### Biaxial strain in the (001) plane as a means of setting the effective hole mass of TiGeO4 (P-42_1m)

This study identifies, by calculation, the biaxial strain in the (001) plane required for the effective hole mass of TiGeO4 (P-42_1m) to equal 1.759 mₑ within 0.010 mₑ. All runs use PBE as implemented in CP2K. The settings considered here are limited to -1.6, -0.8, 0, +0.8 and +1.6 %.

A first run is performed at +1.6 % and gives 1.975 mₑ. With the extreme setting yielding an excessive value in the first run, the remaining candidates all lie on a single side. The subsequent calculation at +0.8 % returns 1.872 mₑ. A straight line through the last two runs reaches the target at approximately -0.08 %. The nearest available setting, 0 %, gives 1.793 mₑ. The last step moved in the right direction but not far enough, so the next run is at -0.8 %, further along. It gives 1.734 mₑ. Although the results for the adjacent settings -0.8 % and 0 % enclose the target of 1.759 mₑ, neither is sufficiently close. The search therefore ends without a match, the best result being 1.734 mₑ for -0.8 %. Interpolating linearly gives an estimate of roughly -0.46 %.